Calculations with r2SCAN, performed in GPAW 26.7.0 for one candidate at a time, are used to find which of 11 crystals that contain nitrogen has a band gap of 0.99 eV to within 0.20 eV. All structures were first relaxed using PBEsol, and the present calculations were performed on these relaxed structures. The candidates are listed below together with their mean atomic mass, which is known beforehand.

```json
[
  {"candidate": "AlN (zinc blende)", "mean atomic mass (u)": 20.5},
  {"candidate": "YSc2InN4 (Pmm2)", "mean atomic mass (u)": 43.7},
  {"candidate": "Ga2PN (Cm)", "mean atomic mass (u)": 46.1},
  {"candidate": "Y2GaBN4 (Pm)", "mean atomic mass (u)": 39.3},
  {"candidate": "Al2Ga5InN8 (I-4m2)", "mean atomic mass (u)": 39.3},
  {"candidate": "YAlGaN3 (Cm)", "mean atomic mass (u)": 37.9},
  {"candidate": "ZrHf5C2N4 (P-3m1)", "mean atomic mass (u)": 88.6},
  {"candidate": "Al2GaInN4 (P3m1)", "mean atomic mass (u)": 36.8},
  {"candidate": "ScAl2B3N6 (P31m)", "mean atomic mass (u)": 17.9},
  {"candidate": "Sc5AlN6 (Cm)", "mean atomic mass (u)": 28.0},
  {"candidate": "HgGeN2 (P3m1)", "mean atomic mass (u)": 75.3}
]
```

For crystals that contain nitrogen, earlier results indicate that the band gap is mostly smaller where the mean atomic mass is higher. This trend is used to choose the next candidate.

1. The search begins with AlN, which gives 3.98 eV.
2. As the result exceeds the target, the next candidate should have a higher mean atomic mass. HgGeN2, at 75.3 u, is chosen and yields 0.00 eV.
3. As the result falls short of the target, the next candidate should have a lower mean atomic mass. Ga2PN, at 46.1 u, is chosen and yields 0.18 eV.
4. This is too low, so a crystal with a lower mean atomic mass is taken next. The choice is YAlGaN3, with a mean atomic mass of 37.9 u, and it gives 2.83 eV.
5. The last two results, joined by a straight line, point to a mean atomic mass of about 43.6 u. Calculation for the nearest remaining candidate, YSc2InN4 with 43.7 u, returns 1.17 eV.

This result matches the target within the tolerance, so the crystal is the one being looked for. The search required five runs.